For GaIn3Se4 (P3m1), we seek the strain along [1-100] under uniaxial stress giving a volume per atom of 28.147 Å³, with a tolerance of 0.030 Å³, from PET-OMat-S+D3(BJ) calculations carried out in UPET. Calculations are available only at -2.4, -1.2, 0, +1.2 and +2.4 %.

We begin at 0 %, which gives 28.210 Å³. It is known that stretching a crystal usually gives it more volume. As the result was too high, the search moved to -2.4 % and obtained 27.873 Å³.

Since the results at -2.4 % and 0 % bracket the target, we run at -1.2 %, between the two, and obtain 28.044 Å³. The target of 28.147 Å³ lies between the results for -1.2 % and 0 %, which are neighbouring settings, but neither is within the tolerance. The closer one is 0 %, with 28.210 Å³. Linear interpolation between the two reaches the target at about -0.5 %.